The question is at which thickness of a film with (100) faces the mean nearest-neighbour distance of CuSbS2 (Pnma) reaches 2.3620 Å, within 0.0008 Å. I answer it with PET-OMat-S calculations in UPET. I can run the calculations only at the following settings: 6, 9, 12 and 15 Å.

Run 1 is at 9 Å. It gives 2.3645 Å.

The value is too high, but I do not yet know the direction. At 12 Å, I obtain 2.3624 Å.

This is within the tolerance, so I stop here.